### Screening single layers for a target value of the ionisation energy

Using r2SCAN+D4 in VASP, the ionisation energy is calculated for one candidate after another, in order to find which of 12 single layers reaches 6.07 eV within 0.04 eV. All calculations use crystal structures that had previously been relaxed with PBEsol. For each candidate, the band gap has already been calculated. The values are as follows.

```
candidate  band gap (eV)
Al3BN4             3.434
Sb2Se3             1.003
BiSbTeSe2          1.131
AlHO2              5.087
BePTe3             0.552
BePO3              3.841
SbAsTeSe2          0.636
AlBN2              3.779
BePS3              2.478
BN                 5.243
AlN                3.417
Sb2S3              1.418
```

The choice is guided by earlier results for single layers: where the band gap is larger, the ionisation energy is mostly higher as well.

For AlN, the first candidate, the calculation gives 5.55 eV. The result lies below the target. The next choice is therefore AlHO2, whose band gap of 5.087 eV is larger. Its result is 6.06 eV. The result matches the target of 6.07 eV within the tolerance, so this crystal is the one looked for, found after two runs.